Locating the strain along [0001] under uniaxial stress at which Al2GaSbP2 (P3m1) attains a given volume per atom

Calculations with LDA in CP2K are used to locate the strain along [0001] under uniaxial stress at which the volume per atom of Al2GaSbP2 (P3m1) reaches 22.58 Å³ to within 0.02 Å³. Runs are limited to 0, +1, +2 and +3 %, and no intermediate settings are available.

At 0 %, the starting point, the result is 22.45 Å³. So far the value is too low. It is known that stretching a crystal usually gives it more volume. The search therefore moves to +2 %, which gives 22.72 Å³. From the last two runs, a linear estimate puts the target at roughly +1.0 %. The run at +1 %, the nearest available setting, gives 22.58 Å³. The result is within the tolerance of the target value, so no further runs are needed.